## Effect of share of Se replaced by Te on the mean nearest-neighbour distance of Nb2W2Se3S5 (Pm)

Calculations with r2SCAN+D3(BJ) in VASP locate the share of Se replaced by Te that brings the mean nearest-neighbour distance of Nb2W2Se3S5 (Pm) to 2.476 Å, within 0.002 Å. Results are available solely for 0, 33.3, 66.7 and 100 %.

The search starts at 100 %, with 2.506 Å.

Since the result at the extreme setting was already too high, the search continues on the one remaining side with 66.7 %, which gives 2.492 Å.

By a straight line through the two latest runs, the target lies at about 29 %, so 33.3 % is next, giving 2.477 Å.

The target of 2.476 Å is thus met within the tolerance.